At which biaxial strain in the (11-20) plane does the band gap of MgSe (wurtzite) come to 2.049 eV, within a tolerance of 0.020 eV? This is established through calculations with PBEsol using VASP. Results can be obtained at 0, +1.5, +3 and +4.5 %, and at no other settings.

An initial calculation at 0 % yields 2.523 eV. The search began at the edge of the range of settings, where the computed value proved too high. All remaining candidates lie on a single side, and among them +3 % is examined next, with a result of 2.260 eV. According to a linear estimate from the last two runs, the target lies at about +5.4 %. The calculation is carried out at +4.5 %, the nearest available setting, and produces 2.053 eV. This result meets the target of 2.049 eV: at +4.5 %, the value is 2.053 eV. The search required three runs in total.